Task: find, among 12 crystals that contain niobium, a crystal whose maximum zone-centre phonon frequency without LO shift is 427 cm⁻¹ (tolerance 20 cm⁻¹). Method: MACE-MPA-0, program: MACE 0.3.16, one candidate per run.

Previous calculations provide the mean nearest-neighbour distance of all candidates. They are collected in the following table.

```
candidate	structure	mean nearest-neighbour distance (Å)
HfNbO4	C2/m	2.043
TaNbMoC3	P3m1	2.213
NbC	rock salt	2.251
Sr2LaNbO6	Pmm2	2.112
Sc2NbPbO6	R32	2.022
Ta3Nb3In2	Pmm2	2.707
TaNb2C3	Cmmm	2.239
NbSi6C7	R3m	1.916
Ti3Nb3C4	P-3m1	2.138
NbAlCoCu	P4mm	2.518
YNbO4	Pmc2_1	2.070
KLaNb2O6	P4/mmm	2.191
```

Earlier results for crystals that contain niobium show that those with a larger mean nearest-neighbour distance mostly have a lower maximum zone-centre phonon frequency without LO shift. This guides the choice of the next candidate. First candidate: TaNb2C3, with 604 cm⁻¹. Since the value exceeds the target, we move to a larger mean nearest-neighbour distance and take NbAlCoCu, whose mean nearest-neighbour distance is 2.518 Å. The result is 298 cm⁻¹. Too low. Next is a crystal with a smaller mean nearest-neighbour distance, namely NbC (2.251 Å), which gives 429 cm⁻¹. This is the crystal that was looked for. The search took three runs.